We look for the pressure at which AlB3N4 (Imm2) has a lattice parameter c of 4.681 Å, within 0.001 Å, and run PBE+D3(BJ) calculations in the unnamed code to find it. We pick the answer from 0, 2, 4 and 6 GPa, because those are the only settings we can run.

Starting at 4 GPa, we obtain 4.688 Å. With the value too high, we turn to 6 GPa, because pressure usually shortens the lattice parameters. This run gives 4.682 Å. This lies within the tolerance, so the search stops here after two runs.